# Tuning the minimum direct gap of TiO2 (P3_121) by biaxial strain in the (0001) plane

Find the biaxial strain in the (0001) plane at which TiO2 (P3_121) has a minimum direct gap of 3.543 eV, within 0.010 eV. The runs use PBEsol in Quantum ESPRESSO. Runs are possible only at -2, -1, 0, +1 and +2 %.

We begin at 0 % and obtain 3.505 eV. The value is below the target, but one point gives no direction. A second run at -1 % gives 3.519 eV. Drawing a straight line through the last two points puts the target near -2.7 %. We run the nearest setting, -2 %, and get 3.577 eV. The target 3.543 eV falls between the results for the adjacent settings -2 % and -1 %, and neither lies within the tolerance. The closest result is 3.519 eV, for -1 %. A linear estimate gives about -1.4 %.